This search asks at which biaxial strain in the (001) plane GeSnTeSe (Pmm2) reaches a density of 6.139 g/cm³, within 0.008 g/cm³. CP2K 2026.2 with LDA supplies the values. Only the settings -0.75, 0, +0.75 and +1.5 % are available for a run, and the search stays within them.

We start at +0.75 % and obtain 6.085 g/cm³.

The current result is too low. Since stretching a crystal usually lowers its density, the next run moves to 0 %, which gives 6.141 g/cm³.

With 6.141 g/cm³ at 0 %, the result lies close enough to 6.139 g/cm³, and the search ends after two runs.

Between the runs, the value would equal 6.139 g/cm³ exactly at about +0.027 %.